## Finding the biaxial strain in the (100) plane that gives KNbO3 (Amm2) a chosen volume per atom

The aim is to find the biaxial strain in the (100) plane at which KNbO3 (Amm2) has a volume per atom of 13.228 Å³, within 0.030 Å³. The runs use PBEsol in ABINIT 10.8.3. Runs can be made at -1, 0, +1 and +2 % only.

The first run is made at -1 %. The result is 12.651 Å³.

The last result was too low. In general, stretching a crystal usually gives it more volume. This led to +1 % as the next setting, with a result of 13.037 Å³.

A straight line through the last two runs reaches the target at about +2.0 %. The nearest available setting is +2 %. It gives 13.229 Å³.

The value is within the tolerance of the target, so the search stopped.